## Finding the pressure that gives LiZnPS4 (I-4) a wanted lattice parameter a

At which pressure does the lattice parameter a of LiZnPS4 (I-4) reach 5.602 Å, within 0.006 Å? This is answered with PBEsol calculations in VASP. The available settings are 0, 0.5, 1 and 2 GPa. Runs at other values are not possible.

Run 1 is at 0 GPa. It gives 5.724 Å. Current value: too high. Because pressure usually shortens the lattice parameters, the search moves toward 0.5 GPa. Result: 5.689 Å. The linear estimate from the last two runs is about 1.74 GPa. The nearest setting that can be used is 2 GPa. It gives 5.600 Å. This is within the tolerance, so the search stops here.